The question is at which pressure the density of ZnCdTe2 (P3m1) reaches 5.71 g/cm³, within 0.03 g/cm³. We answer it with PET-OMat-S+D3(BJ) calculations in UPET. Keep in mind that the calculations are available at 0, 1.5, 3 and 6 GPa and at no other settings.

Starting at 1.5 GPa, we obtain 5.92 g/cm³.

The current value is too high, and pressure raises the density. This points to 0 GPa as the next setting. The run gives 5.73 g/cm³.

This is acceptably close to the target of 5.71 g/cm³, so the search is complete.